### Finding a target shear modulus among crystals that contain nitrogen

Which of these 13 crystals that contain nitrogen reaches a shear modulus of 106.7 GPa within 5.0 GPa? Running them in turn with SevenNet-0 in SevenNet.

Volume per atom of the candidates, from earlier calculations:

| candidate | structure | volume per atom (Å³) |
|---|---|---|
| YAlN2 | P3m1 | 14.64 |
| Y6ScInN8 | C2/m | 14.24 |
| NbN | I4_1md | 11.08 |
| TiMo2CN2 | P-6m2 | 10.35 |
| KMnCuN2 | P-4m2 | 14.52 |
| B8AsP3N4 | R3m | 8.90 |
| InN | wurtzite | 16.08 |
| Sc3GaInN5 | R3m | 11.37 |
| YScAlN3 | P3m1 | 11.60 |
| Ta3NbN4 | C2 | 11.00 |
| YSc2N3 | Immm | 12.65 |
| TaWCN | P3m1 | 10.93 |
| Mg2SiGeN4 | Pc | 11.43 |

We pick using a trend seen before in crystals that contain nitrogen. Those with a larger volume per atom mostly have a lower shear modulus. The trend is not assumed beyond crystals that contain nitrogen.

First candidate: NbN. Shear modulus: 144.2 GPa.

Too high. Next comes YSc2N3, whose volume per atom is larger at 12.65 Å³. Its result is 105.1 GPa.

This is the crystal we were looking for. The search ends.